### HfSiO4 (Cmmm): finding the pressure that gives the wanted mean nearest-neighbour distance

Here we look for a pressure that brings the mean nearest-neighbour distance of HfSiO4 (Cmmm) to 1.841 Å. The tolerance is 0.001 Å. The runs use PBEsol in VASP. Pick from 0, 1.5, 3 and 4.5 GPa. Those are the only settings we can run.

First run: at 4.5 GPa, we get 1.837 Å.

The last value was too low. Since pressure usually brings the atoms closer together, the right move is toward 1.5 GPa. The result there is 1.844 Å.

A straight line through the last two points meets the target at roughly 2.8 GPa. So we try 3 GPa next. The result is 1.841 Å.

The search ends here, after three runs, since this result meets the target within the tolerance.